Determination of the biaxial strain in the (0001) plane at which TaMoS4 (P-6m2) attains a target volume per atom

It was to be determined at which biaxial strain in the (0001) plane the volume per atom of TaMoS4 (P-6m2) comes to 18.353 Å³ within 0.050 Å³. Calculations were performed with VASP at the PBE+D3(BJ) level. The accessible settings are restricted to 0, +1, +2 and +3 %, and no runs are possible at any other value.

The search was started at +3 %. The result was 18.994 Å³. So far the result is too high. It is known that stretching a crystal usually gives it more volume. Accordingly, +1 % is chosen as the next setting, and 18.346 Å³ is obtained. This lies within the tolerance, and the search is ended. Interpolation between the runs places the exact target of 18.353 Å³ at about +1.02 %.